Calculations with PBEsol in CP2K 2026.2 are used to find at which thickness of a film with (111) faces the ionisation energy of BaCl2 (fluorite) equals 7.154 eV, within 0.004 eV. Calculations are available only at 4.2, 8.4, 12.5 and 16.7 Å.

At 8.4 Å, the first calculation gives 7.117 eV. The value is too low, and a single run does not tell which direction to take, so a second run follows at 12.5 Å, giving 7.143 eV.

The direction was right, but the step was too short. A run at 16.7 Å, further along, gives 7.154 eV. The target is reached within the tolerance, and the search finishes here.